### Tuning the Poisson's ratio of AlAs (zinc blende) by biaxial strain in the (001) plane

Runs with PBEsol in Quantum ESPRESSO 7.5 are used to pin down the biaxial strain in the (001) plane at which the Poisson's ratio of AlAs (zinc blende) equals 0.275, to within 0.001. Worth bearing in mind that runs are limited to -2.25, -1.5, -0.75 and 0 %.

We begin at 0 %, which gives 0.267. As the opening run used the end-most setting and the result was too low, the search can only go one way from here. -0.75 % gave 0.273. Right direction, too short a step. Moving on to -2.25 % gives 0.286. Since the results at -2.25 % and -0.75 % bracket the target, we try -1.5 %, which lies between them, and get 0.279. No setting hits the target. -1.5 % and -0.75 % are neighbours and 0.275 lies between their results, but neither is within the tolerance. Closest is -0.75 % at 0.273. A straight line between the two reaches 0.275 at about -1.00 %.